### Finding the biaxial strain in the (110) plane at which Sr2HfTiO6 (P4/mmm) has a given density

Exercise: at which biaxial strain in the (110) plane does the density of Sr2HfTiO6 (P4/mmm) reach 6.05 g/cm³, within 0.02 g/cm³? We answer this with calculations using PBEsol in VASP 6.6.1. The allowed settings are 0, +1.5, +3 and +4.5 %. We cannot run a calculation at any other setting.

Start with 0 %. The calculation returns 6.46 g/cm³. We have a value that is too high. It is known that stretching a crystal usually lowers its density. This points to +3 % as the next setting. That run gives 6.18 g/cm³. A linear estimate from the last two runs gives about +4.4 %. The nearest available setting is +4.5 %. There we get 6.04 g/cm³. That is within the tolerance, and no further run is needed.